Finding the pressure that gives AlB5N6 (Amm2) a target lattice parameter b

Which pressure brings the lattice parameter b of AlB5N6 (Amm2) to 2.588 Å, within 0.001 Å? The answer is sought with rev-vdW-DF2 in Quantum ESPRESSO. Calculations are available only at the following settings: 0, 2, 4 and 8 GPa.

The first run, at 0 GPa, gives 2.595 Å. The value so far is too high. Since pressure usually shortens the lattice parameters, the next run moves to 4 GPa, which gives 2.583 Å. A straight line through the last two runs reaches the target at about 2.3 GPa. The nearest available setting is 2 GPa, which gives 2.588 Å. That falls within the tolerance, which ends the search. It took three runs in total.

The table below lists every run described above, in the order in which it was made.

```
pressure (GPa),b (Å)
0,2.595
4,2.583
2,2.588
```